Among 12 crystals that contain scandium, a crystal with a density of states near the Fermi level of 0.73 states/eV per atom within 0.04 states/eV per atom is sought. The candidates are calculated one after another with PBEsol in CP2K 2026.2. The mean nearest-neighbour distance of each candidate, known from earlier calculations, is listed in the following table.

| candidate | mean nearest-neighbour distance (Å) |
|---|---|
| ScVPt2 (Amm2) | 2.6158 |
| ScNbPt2 (Amm2) | 2.7005 |
| ScAlSb2 (P4/mmm) | 2.8836 |
| ScInPd2 (Heusler) | 2.8142 |
| ScZnSb (half-Heusler) | 2.7846 |
| ScHfTi2Si4 (Pm) | 2.5194 |
| Y2Sc2O (P4/mmm) | 2.4965 |
| ScAlGeO (R-3m) | 2.1259 |
| Sc6NiTe2 (P-62m) | 2.8255 |
| ScBP2 (C2/m) | 2.0627 |
| ScInGeO (R-3m) | 2.3490 |
| Sc6GaTe2 (P-62m) | 2.8604 |

For crystals that contain scandium, it is known from earlier results that the density of states near the Fermi level is mostly higher where the mean nearest-neighbour distance is larger. This relation served as a guide in the search. For ScNbPt2, the first crystal calculated, the density of states near the Fermi level comes out as 0.66 states/eV per atom. The value is too low, and ScZnSb, having a larger mean nearest-neighbour distance of 2.7846 Å, is therefore examined. It gives 0.75 states/eV per atom. The target of 0.73 states/eV per atom is reached within the tolerance, and the search was completed after two runs with this crystal.